**ZnO (wurtzite): volume per atom against biaxial strain in the (0001) plane**

Runs with Tersoff in LAMMPS are used to find the biaxial strain in the (0001) plane at which ZnO (wurtzite) reaches a volume per atom of 11.676 Å³. A deviation of up to 0.010 Å³ is accepted. We can run at -1, -0.5, 0, +0.5 and +1 %. No other settings are possible.

First run: at 0 %, the value is 11.792 Å³. So far the result is too high. Since stretching a crystal usually gives it more volume, the next run uses −0.5 %. The result is 11.732 Å³. The last two runs, joined by a straight line, hit the target near −0.97 %. The closest available setting is −1 %, which gives 11.671 Å³. This result meets the target. The search stops after three runs.